Among 8 crystals that contain strontium, we look for one with a maximum zone-centre phonon frequency without LO shift of 746 cm⁻¹, to within 10 cm⁻¹. Calculations use SevenNet-l3i5 in SevenNet 0.13.0, one candidate per run.

For each candidate, the bulk modulus from earlier calculations is listed here.

| candidate | bulk modulus (GPa) |
|---|---|
| BaSrHgP2 (Cmc2_1) | 38.65 |
| Sr2HfTiO6 (Amm2) | 135.50 |
| SrCaFe2O6 (P4/mmm) | 122.27 |
| Sr2ZrSnO6 (Pmm2) | 134.18 |
| Sr2LaTaO6 (R-3) | 115.54 |
| Sr3HfSnO7 (I4mm) | 128.94 |
| Sr2Li2SeSF2 (P4mm) | 52.23 |
| Sr2NbRuO6 (P4/mmm) | 165.25 |

The choice is guided by earlier results for crystals that contain strontium, where a higher bulk modulus mostly went along with a higher maximum zone-centre phonon frequency without LO shift.

The calculation for Sr2LaTaO6, our first candidate, gives a maximum zone-centre phonon frequency without LO shift of 735 cm⁻¹. The result is below the target, which points to a crystal with a higher bulk modulus. For Sr3HfSnO7, with a bulk modulus of 128.94 GPa, the value obtained is 691 cm⁻¹. Contrary to the rule of thumb, Sr3HfSnO7 takes us further from the target. The bulk modulus is clearly not the only factor, and we continue. Because the result is too low, Sr2HfTiO6 is calculated next. Its bulk modulus of 135.50 GPa is higher, and it yields 740 cm⁻¹. This is the crystal we were looking for, so the search ends here.